# Finding the biaxial strain in the (0001) plane that gives MgGeN2 (R-3m) a chosen static permittivity

The target is a static permittivity of 23.99 for MgGeN2 (R-3m), within 0.30. The setting to vary is the biaxial strain in the (0001) plane. Each run uses PBEsol in the unnamed code. The available settings are -2, -1, 0, +1 and +2 %. No others can be used.

At −1 %, the first run yields 20.60. Too low. A single run cannot show the direction. The next run is at 0 %. It yields 22.07.

From the last two runs, a straight line gives about +1.3 %. We take +1 %, the nearest setting. It returns 23.81. The run at +1 % gives 23.81, which meets the target. In total, three runs were made.